**Screening of crystals that contain yttrium for a target formation energy**

Among 12 crystals that contain yttrium, one with a formation energy of -0.856 eV/atom (tolerance 0.050 eV/atom) is sought. Each candidate is calculated in turn at the PET-MAD-S 1.6 level in UPET.

Known values of the mean atomic mass for all candidates are given in the following table.

\begin{tabular}{lrr}
\hline
candidate & structure & mean atomic mass (u) \\
\hline
YInMoSiS8 & I-4m2 & 48.69 \\
YGa2 & P6/mmm & 76.12 \\
Y3SiGeF & P-4m2 & 64.41 \\
YSc2Al2N5 & R-3m & 30.28 \\
YW6P4Cl4 & P-1 & 97.18 \\
Y2In3N5 & Immm & 59.23 \\
YSc2AlN4 & R3m & 32.73 \\
YScInN3 & P3m1 & 48.45 \\
Y4P2Te3 & P-43m & 88.93 \\
YSc2As3 & P4/mmm & 67.26 \\
YAgSi & P-62m & 74.95 \\
Sr2YTaF12 & C222 & 42.07 \\
\hline
\end{tabular}

Among crystals that contain yttrium, a higher mean atomic mass has mostly been found together with a higher formation energy in earlier results. This trend is used to select candidates.

First run: YScInN3, with a formation energy of -1.371 eV/atom. Too low. Moving to a higher mean atomic mass, the next run is Y2In3N5 (mean atomic mass 59.23 u), with a result of -0.764 eV/atom. Since the value is above the target, YInMoSiS8 is chosen next for its lower mean atomic mass of 48.69 u. It yields -0.842 eV/atom. This meets the target of -0.856 eV/atom, so the search ends with this crystal after three runs.